Pressure as a control on the mean nearest-neighbour distance of In2PI (P-6m2)

We search for the pressure that brings the mean nearest-neighbour distance of In2PI (P-6m2) to 2.802 Å within 0.002 Å, using rev-vdW-DF2 in VASP. Runs are available at 0, 1, 2 and 4 GPa and at no other setting.

We start at 2 GPa and obtain 2.788 Å. The value so far is too low. Since pressure usually brings the atoms closer together, the search moves to 1 GPa, which gives 2.803 Å. That meets the target of 2.802 Å: 1 GPa gives 2.803 Å, and the search ends after two runs.